A crystal with the target electron affinity among films with (11-20) faces

Which of these 12 films with (11-20) faces has an electron affinity of 3.75 eV, within 0.08 eV? I answered this with HSE06@PBE calculations in GPAW, one candidate after another. Before these calculations I relaxed the structures with r2SCAN. Earlier calculations give the following band gap for the candidates:

```
candidate        crystal structure              film  band gap (eV)
Si3Ge(11-20)                   R3m  15.5 Å, H-capped           1.44
CdPbTeS(11-20)                 R3m             4.2 Å           2.38
AlGaSbAs(11-20)               P3m1             8.4 Å           1.59
CaBe2As2(11-20)              P-3m1             3.9 Å           2.78
SrGaSiH(11-20)                P3m1             6.3 Å           0.41
AgHF2(11-20)                  R-3m             3.7 Å           4.49
ZnHgSeS(11-20)                P3m1             6.1 Å           2.55
NaTaN2(11-20)                 R-3m             6.2 Å           2.67
Mg2PCl(11-20)                P-6m2             6.7 Å           2.40
AlGaAsP(11-20)                P3m1             7.9 Å           2.33
SiGe(11-20)               wurtzite   5.9 Å, H-capped           2.85
CdPbSeS(11-20)                P3m1             4.1 Å           1.43
```

I rely on a trend seen in earlier results for films with (11-20) faces: those with a larger band gap mostly have a smaller electron affinity. The first candidate is Mg2PCl(11-20), and its electron affinity comes out as 2.98 eV. To bring the value up I go to a smaller band gap: CdPbSeS(11-20) at 1.43 eV gives 4.14 eV. The last two results define a straight line that reaches the target at a band gap of about 1.76 eV. Of the candidates not yet calculated, AlGaSbAs(11-20) (1.59 eV) is closest, and its result is 3.71 eV. That matches the target of 3.75 eV, so the search ends here after three runs.